Calculations with PBEsol in VASP 6.6.1 are used to locate the strain along [100] under uniaxial stress at which the mean nearest-neighbour distance of KLaTi2O6 (Amm2) reaches 2.0974 Å to within 0.0009 Å. Runs are limited to 0, +1, +2 and +3 %, and no intermediate settings are available.

A first calculation is made at 0 % and gives 2.0865 Å.

Physically, stretching a crystal usually moves its atoms apart. As the value so far is too low, the next run was made with +2 %, which yields 2.0971 Å.

This agrees with the target of 2.0974 Å within the tolerance, and the search ends after two runs.